At what share of In replaced by Al does the density of GaInP2 (Cm) reach 3.2 g/cm³, within 0.1 g/cm³? We answer this with PBEsol calculations in Quantum ESPRESSO. Runs are limited to 0, 33.3, 66.7 and 100 %, and no intermediate settings are available.

The first run, at 33.3 %, gives 4.1 g/cm³. This is too high, and a single run does not show which way to go, so a second run is made at 66.7 %. It gives 3.7 g/cm³.

The last step went the right way but not far enough, so the next run is at 100 %, further on. It gives 3.2 g/cm³. The target value is thus reached within the tolerance, and the search ends at this point.

The table below gives the complete set of runs described here, in chronological order.

```
share replaced (%)  density (g/cm³)
33.3                            4.1
66.7                            3.7
100                             3.2
```